Our question is this: which share of O replaced by F brings the lattice parameter b of Si3GeO8 (C2/m) to 5.5734 Å, to within 0.0070 Å? To find out, we run calculations with r2SCAN in the unnamed code. Only the settings 0, 4.17, 6.25 and 12.5 % can be used for the runs, so we have to pick from this list.

We start at 6.25 % and get 5.5086 Å. That is too low, and one run alone does not tell us which way to go, so we make a second run at 12.5 %. It gives 5.5744 Å. This result is within the tolerance, and we are done after two runs. An interpolation between the runs puts the exact value of 5.5734 Å at about 12.41 %.